We want to find the pressure at which the mean nearest-neighbour distance of GaCu3N (Pm-3m) reaches 2.108 Å, within 0.002 Å. To answer this, we run calculations with PET-OMAD-S in UPET. Our runs are limited to the settings 0, 2.5, 5, 7.5 and 10 GPa.

We begin with a run at 0 GPa, which gives 2.121 Å. So far the result is too high. We know that pressure usually brings the atoms closer together. This points to 5 GPa, which yields 2.096 Å. From a linear estimate based on the last two runs, we expect the target near 2.6 GPa. We run at 2.5 GPa, the closest available setting, and obtain 2.108 Å. Since the value is within the tolerance, the search ends.

To keep track of the steps, the table below sets out every run in the order in which it happens.

```
pressure (GPa)  mean nearest-neighbour distance (Å)
0                                             2.121
5                                             2.096
2.5                                           2.108
```